For VSbSe4 (P-6m2), the biaxial strain in the (11-20) plane is to be found at which the maximum atomic spin moment equals 1.176 μB to within 0.004 μB. The question is answered by calculations with LDA, using CP2K. The structures used here were obtained beforehand by relaxation with PBE+D3(BJ). No settings other than 0, +1, +2 and +3 % were considered in the calculations.

At 0 %, the first run yields 1.115 μB. A value that was too low was obtained in the first run, which used one of the two extreme settings. The remaining candidates all lay on one side, and +2 % was taken next. The result was 1.175 μB. The target 1.176 μB is thereby reached within the tolerance, and no further runs were made.